One candidate at a time, the effective electron mass of 9 crystals of space group Cmc2_1 is calculated with r2SCAN+D3(BJ) in VASP until one comes to 0.438 mₑ within 0.020 mₑ.

For each candidate, the band gap from earlier calculations is as follows.

```
candidate  band gap (eV)
HCl                 6.48
HgBr2               2.63
HBr                 5.26
AlB2N3              5.51
BrF3                2.66
In2Te5              0.97
GaInS3              2.29
GaInSeS2            1.94
HgI2                2.20
```

Earlier results for crystals of space group Cmc2_1 show that those with a larger band gap mostly have a larger effective electron mass, which guides the choice.

A first calculation, for HCl, gives 0.468 mₑ.

Above target. Next is AlB2N3, whose band gap is smaller, at 5.51 eV. It returns 0.448 mₑ.

Close enough to 0.438 mₑ, so this crystal is the one looked for.